Question: which of 9 crystals that contain barium reaches a minimum direct gap of 3.055 eV, within 0.200 eV? Candidates are taken one by one and calculated with HISS in the unnamed plane-wave code. Before these calculations, the structures had been relaxed with r2SCAN. For every candidate the mean atomic mass is known in advance. It is given in the table below.

| candidate | mean atomic mass (u) |
|---|---|
| Ba2ZrSnO6 (Fm-3m) | 58 |
| BaYSe2F (P4/mmm) | 81 |
| BaNa2SiTe4 (I-42m) | 90 |
| Ba2TiSnO6 (P4mm) | 54 |
| BaSrCa2Sb2O (I4mm) | 81 |
| BaNa2SiS4 (I-42m) | 42 |
| BaZn2As2 (I4/mmm) | 84 |
| BaNa2SiSe4 (I-42m) | 66 |
| Ba2HfTiO6 (P4mm) | 60 |

For crystals that contain barium, earlier results suggest that mean atomic mass and minimum direct gap move in opposite directions: a higher mean atomic mass usually means a smaller minimum direct gap. This is how the candidates are chosen.

The search begins with Ba2TiSnO6, whose minimum direct gap is 5.550 eV. The result is too high. We move to a crystal with a higher mean atomic mass, BaYSe2F (81 u), which gives 3.071 eV. So this crystal meets the target 3.055 eV, and no further candidates need to be checked.